I ask which of 12 point defects in crystals that contain germanium has a maximum gap near the Fermi level of 3.54 eV, within 0.10 eV, and calculate the maximum gap near the Fermi level for one candidate at a time with r2SCAN in the unnamed code. Earlier calculations give the following values of distance to the site's neighbours for the candidates.

```
candidate   crystal structure                      defect  mean distance to neighbours (Å)
Li2CdGeSe4              I-42m  Zn-doped, cell of 40 atoms                           2.4921
Ge3N4                  P6_3/m                     12.5% O                           1.8983
SiGe5N8                    Cc   O-doped, cell of 28 atoms                           1.9141
MgGeO3                    R-3  In-doped, cell of 40 atoms                           2.2051
Na2Ge3P3                 C2/m  Sb-doped, cell of 48 atoms                           2.6414
Sc2Ge2O7                 C2/m   B-doped, cell of 33 atoms                           1.4943
GeS                         –               25% Sb, sheet                           2.8544
Si4GeSnC4                 I-4  Bi-doped, cell of 40 atoms                           2.4863
Ge                   P4_32_12  Se-doped, cell of 48 atoms                           2.6305
ZnAg2GeTe4                I-4  Ga-doped, cell of 32 atoms                           2.6303
GeSe2                   I-42d  Sn-doped, cell of 48 atoms                           2.8208
Si3Ge                    P3m1  Al-doped, cell of 36 atoms                           2.4371
```

For point defects in crystals that contain germanium, earlier results show that a smaller maximum gap near the Fermi level mostly comes with a larger distance to the site's neighbours. This guides my choice among the candidates.

1. I start with GeS with 25% Sb and obtain 0.44 eV.
2. Too low. I therefore pick Ge3N4 with 12.5% O, whose distance to the site's neighbours is smaller at 1.8983 Å, and obtain 1.43 eV.
3. The value falls short of the target. Next comes B-doped Sc2Ge2O7, with a smaller distance to the site's neighbours of 1.4943 Å, and it gives 3.49 eV.

This crystal fits 3.54 eV, and it ends the search after three runs.